This search determined the strain along [001] under uniaxial stress at which the volume per atom of Mo (bcc) equalled 15.409 Å³ within 0.020 Å³, using r2SCAN+rVV10 in VASP. The available settings were limited to -2.4, -1.2, 0, +1.2 and +2.4 %, and no runs were made at other values.

The first run, at +2.4 %, gave 15.798 Å³. The result up to this point was too high. Because stretching a crystal usually gives it more volume, the setting was changed to 0 %. This gave 15.595 Å³. The straight line through the two most recent results crossed the target near −2.2 %. At −2.4 %, the nearest available setting, the result was 15.410 Å³. This was within the tolerance, and the search ended.